The question for GeSnC2 (Cm) is which biaxial strain in the (001) plane puts its minimum direct gap at 2.28 eV, allowing 0.01 eV either way. We find out with rev-vdW-DF2 calculations in CP2K. All structures used here had first been relaxed with r2SCAN. Calculations were possible only at -0.5, 0, +0.5 and +1 %.

The first run, at +0.5 %, gives 2.09 eV.
Since the value is too low and one run leaves the direction open, we add a run at 0 %, giving 2.19 eV.
A linear estimate from the last two runs puts the target near −0.45 %, so we run at −0.5 %, the closest setting available, and get 2.28 eV.
That is close enough to the target of 2.28 eV, and the search stops after three runs.